We search for the strain along [111] under uniaxial stress at which the mean nearest-neighbour distance of EuO (rock salt) equals 2.5398 Å within 0.0004 Å, using MACE-MPA-0 in MACE. Runs can only be done at -1, -0.5, 0, +0.5 and +1 %. Nothing in between is available.

Starting at 0 %, the calculation returns 2.5417 Å.
So far the result is too high. It is known that stretching a crystal usually moves its atoms apart. This points to −0.5 % as the next setting, and it gives 2.5396 Å.
This meets the tolerance, which ends the search after two runs.
Interpolation puts the setting for exactly 2.5398 Å at roughly −0.452 %.